# Selecting among crystals of space group I-4m2 that contain arsenic by their band gap

Our target is a band gap of 1.378 eV, within 0.050 eV, among 16 crystals of space group I-4m2 that contain arsenic. Candidates are calculated one at a time with G0W0@PBE in VASP 6.6.1. Before the calculations reported here, each structure was relaxed with PBEsol.

We start from the mean atomic mass, known in advance for all candidates:

\begin{tabular}{lr}
\hline
candidate & mean atomic mass (u) \\
\hline
Al2GaAs3 & 58.1 \\
AlB2AsP2 & 30.9 \\
Al3SbAs2 & 58.8 \\
Al2GaAs2P & 50.8 \\
Ga2InAsP2 & 65.2 \\
AlIn2As3 & 80.2 \\
In3AsP2 & 80.2 \\
Al2GaAsP2 & 43.4 \\
Al2InAsP2 & 50.9 \\
AlGa2As3 & 65.2 \\
B3AsN2 & 22.6 \\
Al2InSbAs2 & 73.4 \\
Al3As2P & 43.6 \\
AlIn2AsP2 & 65.6 \\
AlGa2As2P & 57.9 \\
B3AsP2 & 28.2 \\
\hline
\end{tabular}

Earlier work on crystals of space group I-4m2 that contain arsenic shows that their mean atomic mass and band gap mostly move in opposite directions: a higher mean atomic mass tends to mean a smaller band gap. This informs our choice. For Al3SbAs2, the first candidate, we obtain 1.768 eV. The value lies above the target, so we move to Al2InSbAs2, whose higher mean atomic mass of 73.4 u should help. It gives 1.384 eV. That result lies within the tolerance, which makes this crystal the one sought. The search took two runs in total.